The goal is a crystal with a formation energy of -0.924 eV/atom, within 0.040 eV/atom. The candidates are 13 crystals that contain titanium. We compute them one after another with PET-OMat-S in UPET.

Earlier calculations give the mean nearest-neighbour distance of each candidate, as listed below.

```json
[
  {"candidate": "TiNbMo2 (C2/m)", "mean nearest-neighbour distance (Å)": 2.72},
  {"candidate": "TiTaCo12W2 (Amm2)", "mean nearest-neighbour distance (Å)": 2.52},
  {"candidate": "TiNiGe2 (Pmn2_1)", "mean nearest-neighbour distance (Å)": 2.47},
  {"candidate": "Ti2AlGa (Cmmm)", "mean nearest-neighbour distance (Å)": 2.81},
  {"candidate": "TiAlAg2 (P4/mmm)", "mean nearest-neighbour distance (Å)": 2.81},
  {"candidate": "Ti3CN (R-3)", "mean nearest-neighbour distance (Å)": 2.10},
  {"candidate": "TiMoN2 (P4/mmm)", "mean nearest-neighbour distance (Å)": 2.14},
  {"candidate": "TiNbCo2 (P4/mmm)", "mean nearest-neighbour distance (Å)": 2.56},
  {"candidate": "TiTa4N5 (P-6m2)", "mean nearest-neighbour distance (Å)": 2.21},
  {"candidate": "Ti5C2N3 (P-6m2)", "mean nearest-neighbour distance (Å)": 2.17},
  {"candidate": "TiTaCrN3 (P3m1)", "mean nearest-neighbour distance (Å)": 2.11},
  {"candidate": "Ti5Nb2NiSi8 (Pm)", "mean nearest-neighbour distance (Å)": 2.47},
  {"candidate": "TiAl3CoNiRh2 (Amm2)", "mean nearest-neighbour distance (Å)": 2.56}
]
```

Earlier results for crystals that contain titanium show that a larger mean nearest-neighbour distance mostly goes with a higher formation energy. This trend guides the choice of candidates.

The first candidate is Ti2AlGa. Its formation energy comes out as -0.443 eV/atom. The value lies above the target, so we move to a smaller mean nearest-neighbour distance. TiTaCo12W2 has 2.52 Å and gives -0.168 eV/atom. The result for TiTaCo12W2 moved away from the target, against the rule of thumb. The mean nearest-neighbour distance is therefore not the only factor. The search continues. Since the value is above the target, we try Ti3CN, with a smaller mean nearest-neighbour distance of 2.10 Å. This gives -1.119 eV/atom. The result is too low. We therefore pick a crystal with a larger mean nearest-neighbour distance: Ti5C2N3, at 2.17 Å. It gives -0.948 eV/atom. This lies within the tolerance, so this crystal is the one looked for.